For ZrSe2 (CdI2 type), the aim was to find the biaxial strain in the (0001) plane at which the volume per atom reaches 25.217 Å³, to within 0.040 Å³. The calculations were made with r2SCAN+D3(BJ) in VASP. Runs are possible only at the following settings: -2.25, -1.5, -0.75 and 0 %.

The first run, at 0 %, gave 25.516 Å³.

With the result too high, I relied on the fact that stretching a crystal usually gives it more volume. That points towards -1.5 %, which gave 24.921 Å³.

A linear estimate based on the last two runs gives about -0.75 %, so I took the nearest available setting, -0.75 %. It gave 25.221 Å³.

With this result the target is met within the tolerance, after three runs.

For completeness, the table below gives every run, in the order in which it was carried out.

| strain (%) | volume per atom (Å³) |
|---|---|
| 0 | 25.516 |
| -1.5 | 24.921 |
| -0.75 | 25.221 |